The runs below seek the strain along [001] under uniaxial stress at which Na2MgSe2 (Ibam) has a density of 3.144 g/cm³, within 0.004 g/cm³. All of them were carried out with LDA in SIESTA. The settings available for runs are -2.4, -1.2, 0, +1.2 and +2.4 %, and each run uses exactly one of them.

A first calculation at −2.4 % returns 3.189 g/cm³.

The value so far was too high, and since stretching a crystal usually lowers its density, the search moved to 0 %, which gave 3.145 g/cm³.

This meets the target of 3.144 g/cm³ within the tolerance, and the search stopped after two runs in total.